## Search over biaxial strain in the (0001) plane for a wanted volume per atom of MoC (WC type)

For MoC (WC type), the biaxial strain in the (0001) plane was sought at which the volume per atom equals 10.277 Å³, within 0.020 Å³. The answer was obtained from SCAN calculations in GPAW. Only -0.75, 0, +0.75 and +1.5 % are available as settings for these runs.

The search was started at +1.5 %, where 10.519 Å³ was obtained. The run so far gave a value that is too high, and stretching a crystal usually gives it more volume. This points towards +0.75 %, which was run next and gave 10.393 Å³. By a linear estimate through the last two runs, about +0.06 % would be needed. At 0 %, the nearest setting available, 10.269 Å³ was obtained. The tolerance is met by this value, so the search was concluded.